### Finding the shear strain between [11-20] and [1-100] that gives Ba3Nb2SnO9 (P-3m1) a chosen mean nearest-neighbour distance

The aim is to find the shear strain between [11-20] and [1-100] at which Ba3Nb2SnO9 (P-3m1) has a mean nearest-neighbour distance of 2.179 Å, to within 0.001 Å. Each trial setting is calculated with PET-MAD-S 1.6 using UPET 0.3.1. Runs are available at 0, +0.75, +1.5 and +2.25 % and at no other settings.

The first run, at +0.75 %, gives 2.186 Å.

The value lies above the target. One point does not show the direction of change, so we try +2.25 % next and get 2.179 Å. That is within the tolerance, and the search stops here, after two runs in total.